# Setting the volume per atom of Ba4CaO5 (I4/mmm) through the biaxial strain in the (100) plane

The aim is to find the biaxial strain in the (100) plane at which Ba4CaO5 (I4/mmm) has a volume per atom of 20.472 Å³, to within 0.040 Å³. Calculations use PET-OMat-S+D3(BJ) in UPET 0.3.1. Runs are possible only at -1.6, -0.8, 0, +0.8 and +1.6 %.

The first run, at 0 %, gives 20.264 Å³. The last result is too low, and stretching a crystal usually gives it more volume. The next setting is +1.6 %. It yields 20.692 Å³. From a straight line through the last two points, the target lies at about +0.78 %. The run at +0.8 % gives 20.475 Å³. This is within the tolerance, so the search ends.